### A target band gap among crystals that contain aluminium

A band gap of 1.1 eV, within 0.1 eV, is the target for a search among 11 crystals that contain aluminium. Each candidate is calculated in turn with G0W0@PBE in VASP 6.6.1. Structural relaxation had been carried out separately, with r2SCAN, prior to these calculations.

Each candidate is listed below with its known mean atomic mass.

```
candidate	structure	mean atomic mass (u)
Al3GaSb3P	Pm	68.37
ScAl2InN4	P2/m	33.72
Sc2AlGaAs4	Amm2	60.79
GaAlAs2	P3m1	61.64
AlN	wurtzite	20.49
Al3InAsP3	Pmm2	45.45
CaTiAl2O6	R32	23.79
Al3InP4	P-4m2	39.96
Al2InSb2As	Cm	81.20
AlGaIn2P4	P-4m2	56.28
AlIn2P3	P3m1	58.26
```

A trend is known from earlier results for crystals that contain aluminium: a higher mean atomic mass mostly goes with a smaller band gap. It is applied here to guide the choice.

The band gap of Sc2AlGaAs4, taken first, comes out as 1.4 eV. With the result too high, GaAlAs2 is calculated next, as its mean atomic mass of 61.64 u is higher. The value obtained is 1.5 eV. The value obtained for GaAlAs2 moved in the wrong direction, so the mean atomic mass alone does not decide the outcome. Further candidates are calculated. As the last value lies above the target, Al3GaSb3P, with a higher mean atomic mass of 68.37 u, follows. It yields 1.0 eV. The target of 1.1 eV is met, so this is the crystal that was looked for.